For TiSi2O6 (C2), the biaxial strain in the (001) plane giving a density of 2.596 g/cm³, to within 0.008 g/cm³, was sought through a series of calculations with PET-MAD-S 1.6+D3(BJ) in UPET. Calculations could be carried out only at -1.6, -0.8, 0, +0.8 and +1.6 %.

Starting at -0.8 %, the calculation returned 2.689 g/cm³. 0 % was tried next and gave 2.651 g/cm³. It had been chosen because the value was too high and because stretching a crystal usually lowers its density.

A linear estimate from the last two runs gave about +1.16 %, and the calculation was therefore made at +0.8 %, the nearest setting, yielding 2.612 g/cm³. The last step had gone the right way but not far enough, so the next run was made further on, at +1.6 %. It gave 2.573 g/cm³. The results for the neighbouring settings +0.8 % and +1.6 % lay on either side of 2.596 g/cm³, and both were outside the tolerance. The closest was 2.612 g/cm³, obtained with +0.8 %. Interpolating linearly between the two results gave about +1.13 % for the target.

All runs were recorded in the table below, in the order in which they were carried out.

| strain (%) | density (g/cm³) |
|---|---|
| -0.8 | 2.689 |
| 0 | 2.651 |
| 0.8 | 2.612 |
| 1.6 | 2.573 |